## Which biaxial strain in the (0001) plane gives ScGa2InO6 (R3) the right volume per atom

Here we're looking for the biaxial strain in the (0001) plane that gives ScGa2InO6 (R3) a volume per atom of 11.69 Å³, within 0.02 Å³. The calculations are done with PBE in VASP 6.6.1. Keep in mind that the choices are 0, +1, +2 and +3 %. We can't do a run at any other setting.

We start at 0 % and get 11.28 Å³. The value so far is too low, and we know that stretching a crystal usually gives it more volume. That points us to +1 %, which gives 11.41 Å³.

A linear estimate based on the last two runs says about +3.2 %. The nearest setting we have is +3 %, giving 11.69 Å³. This is close enough to 11.69 Å³, within the tolerance, so the search is done after three runs.